Determination of the isotropic strain that yields a target band gap in PbTe (rock salt)

Using the unnamed code at the r2SCAN level, we search for the isotropic strain at which the band gap of PbTe (rock salt) equals 0.94 eV within 0.02 eV. The set of settings at which runs were possible comprises -2.5, -1.5, -1, -0.5 and 0 % and no others.

A first calculation is made at 0 %, giving 1.09 eV. A result that is too high at the outermost setting leaves only one direction open. The subsequent run therefore used −0.5 %, for which the value was 1.06 eV. The straight line through the preceding two runs meets the target at roughly −2.50 %. At the nearest available setting, −2.5 %, the result is 0.91 eV.

The results at −2.5 % and −0.5 % bracket the target. A run at the intermediate setting −1 % gives 1.02 eV. With the target enclosed by the results at −2.5 % and −1 %, we proceed to −1.5 %, which lies between them, and obtain 0.99 eV. The search concludes without a suitable setting. Between the neighbouring settings −2.5 % and −1.5 % the result passes through the target of 0.94 eV, yet neither value is within the tolerance. Of the two, −2.5 % comes closest, with 0.91 eV, and a linear estimate places the target at roughly −2.13 %.